## Determination of the number of layers at which BN (Fmm2) attains a given ionisation energy

At what number of layers does the ionisation energy of BN (Fmm2) come to 6.05 eV? A result within 0.01 eV is accepted, and each run is made with LAK in VASP 6.6.1. The crystal structures had been relaxed with rev-vdW-DF2 before these calculations were made. The settings at which a calculation may be performed are restricted to 1, 2, 3 and 5 layers.

At 2 layers, the calculation yields 5.98 eV.

The value falls short of the target, but one run does not show which way to go. A further run at 3 layers is made, and 5.95 eV is obtained.

A step in the opposite direction is required, and so 1 layer is chosen. It yields 6.05 eV.

The required value, 6.05 eV, is reproduced within the tolerance, and the search is concluded.